We look for a crystal with an elastic constant C33 of 164 GPa, within 10 GPa, among 14 crystals that contain lanthanum. Each candidate is calculated separately with PBEsol, using Quantum ESPRESSO.

Previous calculations supply the mean nearest-neighbour distance of all candidates, as shown in the table below.

```
candidate   structure  mean nearest-neighbour distance (Å)
La2Br3F3          P-6                                2.699
La2SeO2         P-3m1                                2.534
LaHg2          P6/mmm                                3.045
RbLaO2           R-3m                                2.578
LaC2           I4/mmm                                1.737
LaYBe3As4       P-6m2                                2.349
NaLi2LaBi2      P-3m1                                2.963
KLaS2            R-3m                                2.965
LaH2F          P6/mmm                                2.350
LaRu2Si2       I4/mmm                                2.544
LaAlGe         I4_1md                                2.725
LaYO3           P-6m2                                2.323
LaAl3C3      P6_3/mmc                                2.132
NaLaZr2O6      P4/mmm                                2.207
```

The search is guided by a trend seen in earlier results for crystals that contain lanthanum, where a larger mean nearest-neighbour distance mostly comes with a lower elastic constant C33.

The first calculation, for LaHg2, yields an elastic constant C33 of 60 GPa.

The value is below the target. The next candidate therefore has a smaller mean nearest-neighbour distance: LaAlGe, at 2.725 Å, gives 171 GPa.

That value is close enough to the target of 164 GPa, so this crystal is the one sought.